**The biaxial strain in its plane at which MoSe2 (single layer) reaches a given minimum direct gap**

At what biaxial strain in its plane does the minimum direct gap of MoSe2 (single layer) come to 1.540 eV, within 0.020 eV? This is answered by calculations with PBEsol, carried out in FLEUR. Structural relaxation was done beforehand with r2SCAN, and the values here were calculated on those structures. Within this data set, results can only be looked up at -2, -1, 0, +1 and +2 %.

Starting at 0 %, the calculation gives 1.436 eV. The result lies below the target. To learn which way to go, a second run is made at +2 %, giving 1.252 eV.

Drawing a straight line through the last two results puts the target near −1.1 %. The closest setting that can be used is −1 %, and it gives 1.537 eV. That lies close enough to the target of 1.540 eV, so no further runs are needed.